At which biaxial strain in the (0001) plane does the in-plane stress of Cd4TeSe2S (P3m1) come to 2.27 GPa? The tolerance is 0.20 GPa. Runs are done with PBEsol in GPAW. The available settings are -3, -1.5, +1.5 and +3 %. No others can be run.

Run 1, at +1.5 %: 1.16 GPa.
The value so far is too low. It is known that more stretching needs more tensile stress. So the next setting is +3 %. It gives 2.25 GPa.
This is close enough. The search is complete after two runs.